**A target effective electron mass among crystals of two elements**

We look for an effective electron mass of 0.35 mₑ, within 0.03 mₑ, among 16 crystals of two elements. The candidates are calculated one after the other with PBEsol, run in FLEUR. A different method, PBE, was used to relax the structures first. We start from values found in earlier calculations. The following table gives the band gap for each candidate.

```json
[
  {"candidate": "CdSe (wurtzite)", "band gap (eV)": 0.416},
  {"candidate": "GaN (wurtzite)", "band gap (eV)": 1.668},
  {"candidate": "ZrO2 (fluorite)", "band gap (eV)": 3.240},
  {"candidate": "BAs (zinc blende)", "band gap (eV)": 1.113},
  {"candidate": "BP (wurtzite)", "band gap (eV)": 0.912},
  {"candidate": "NaO (Immm)", "band gap (eV)": 1.796},
  {"candidate": "HfO2 (fluorite)", "band gap (eV)": 3.640},
  {"candidate": "NaF (CsCl type)", "band gap (eV)": 5.546},
  {"candidate": "HfO2 (rutile)", "band gap (eV)": 3.800},
  {"candidate": "SiGe (zinc blende)", "band gap (eV)": 0.512},
  {"candidate": "Si9Pb (I-4)", "band gap (eV)": 0.407},
  {"candidate": "NaI (CsCl type)", "band gap (eV)": 2.186},
  {"candidate": "Al4C3 (R-3m)", "band gap (eV)": 1.259},
  {"candidate": "Gd2O3 (P-3m1)", "band gap (eV)": 2.880},
  {"candidate": "SiC (zinc blende)", "band gap (eV)": 1.255},
  {"candidate": "HfO2 (I4_1/amd)", "band gap (eV)": 4.330}
]
```

We can make use of earlier results for crystals of two elements. In those, the band gap and the effective electron mass mostly rise together, so a larger band gap points to a larger effective electron mass.

The first candidate is BAs, which gives 0.29 mₑ. The result falls short of the target. So we look for a larger band gap and take SiC, with 1.255 eV. Its result is 0.29 mₑ. The value is below the target. We therefore choose Al4C3, which has a larger band gap of 1.259 eV, and obtain 0.34 mₑ. The result lies within the tolerance, so we have found the crystal we wanted after three runs.